Among 10 films with (010) faces, a crystal with an ionisation energy of 6.138 eV, within 0.090 eV, is sought. The candidates are calculated individually with PBEsol in VASP 6.6.1.

Previous calculations give the following band gaps for the candidates.

| candidate | crystal structure | film | band gap (eV) |
|---|---|---|---|
| GaInN2(010) | – | 12 Å, In at the surface | 0.52 |
| Mg3NiC4(010) | Immm | 4.3 Å | 0.66 |
| CsI3(010) | Pnma | 13.6 Å | 1.85 |
| Sr3P4(010) | Fdd2 | 12.9 Å | 0.91 |
| TaNbO5(010) | Cm | 9.6 Å | 2.09 |
| Al2GaInS6(010) | Cm | 3.7 Å | 1.43 |
| Zn2CdO3(010) | Imm2 | 15.0 Å | 0.57 |
| Hf3TiO8(010) | Immm | 10.1 Å | 2.20 |
| ScInN2(010) | Cm | 3.5 Å | 1.35 |
| MgGeN2(010) | Pna2_1 | 9.9 Å | 2.16 |

For films with (010) faces, previous results indicate that the ionisation energy is mostly higher where the band gap is larger. The choice of candidates is guided accordingly.

Calculation begins with GaInN2(010), which gives 5.155 eV. The value lies below the target. Moving to a larger band gap, the next choice is Sr3P4(010) (band gap: 0.91 eV), with the result 3.306 eV. The result for Sr3P4(010) moved away from the target, contrary to the rule of thumb, so band gap is not all that matters. The search continues. Since the value falls short of the target, the next candidate has a larger band gap. This is Hf3TiO8(010) (2.20 eV), which yields 7.252 eV. From the last two results, a straight line indicates a band gap of roughly 1.84 eV. CsI3(010), whose band gap of 1.85 eV is nearest among those left, gives 5.657 eV. The straight line through the two most recent results reaches the target near a band gap of 1.96 eV. TaNbO5(010), with 2.09 eV, is the closest candidate left. Its result is 6.190 eV. This candidate satisfies the target within the tolerance, which completes the search after five runs.